I searched 9 crystals of space group Cmmm that contain oxygen for a Young's modulus of 309.18 GPa, allowing 6.00 GPa. The calculations were made with SevenNet-l3i5 in SevenNet 0.13.0, one candidate after another. The following table gives the mean nearest-neighbour distance of the candidates, taken from earlier calculations.

| candidate | mean nearest-neighbour distance (Å) |
|---|---|
| TaNbO4 | 2.03 |
| TaAlO4 | 1.95 |
| Ba3HfSn2O9 | 2.26 |
| NbBiO4 | 2.07 |
| NbAlO4 | 1.96 |
| Ir3RuO8 | 1.98 |
| TaRuO4 | 2.01 |
| RuPbO4 | 2.02 |
| SnSiO4 | 1.85 |

Among crystals of space group Cmmm that contain oxygen, a larger mean nearest-neighbour distance has mostly gone together with a lower Young's modulus in earlier results, and this guided the search. For Ba3HfSn2O9, the first candidate, the result was 229.56 GPa. Since this falls short of the target, I turned to a crystal with a smaller mean nearest-neighbour distance, namely NbBiO4 (2.07 Å), and obtained 141.99 GPa. Contrary to the rule of thumb, NbBiO4 moved the result away from the target. The mean nearest-neighbour distance clearly does not decide the matter alone, and the search went on. To bring the value up, the next crystal needed a smaller mean nearest-neighbour distance. I took TaAlO4, with 1.95 Å, and the result was 283.29 GPa. This value is too low. A smaller mean nearest-neighbour distance was called for, so I chose SnSiO4, at 1.85 Å, which gave 308.04 GPa. This is the crystal sought. The search took four runs in total.